I look among 13 crystals of space group I-4 for one with a basal-plane lattice thermal conductivity at 300 K of 5.3 W/(m K), to within 0.8 W/(m K). Each candidate is calculated in turn with PBEsol in VASP 6.6.1.

Earlier calculations give the following Debye temperature for the candidates:

```
candidate  elastic Debye temperature (K)
ZnAgPS4                              263
Ga2CdS4                              279
BPSe4                                250
Al2HgTe4                             182
LiGeBS4                              357
Sc2AlGaN4                            538
GaAsS4                               238
Al2CdS4                              313
YAl2InN4                             484
In2CdSe4                             182
ZnAl2Se4                             279
AlPS4                                311
Al2CdSe4                             238
```

In earlier results for crystals of space group I-4, Debye temperatures and basal-plane lattice thermal conductivities at 300 K mostly rise together, a higher Debye temperature with a higher basal-plane lattice thermal conductivity at 300 K. That guides which candidate I try.

For In2CdSe4, the first candidate, the basal-plane lattice thermal conductivity at 300 K is 3.1 W/(m K). Since the value is too low, I pick GaAsS4, whose Debye temperature is higher at 238 K. Result: 2.6 W/(m K). The result for GaAsS4 moved away from the target, against the rule of thumb, so Debye temperature is not all that counts. I carry on. Since the value is too low, I pick ZnAgPS4, whose Debye temperature is higher at 263 K. Result: 2.2 W/(m K). ZnAgPS4 does not follow the guide: its result is further off. So Debye temperature is not the only thing that matters, and I continue. Since the value is too low, I pick AlPS4, whose Debye temperature is higher at 311 K. Result: 5.4 W/(m K). That is the one. I stop here.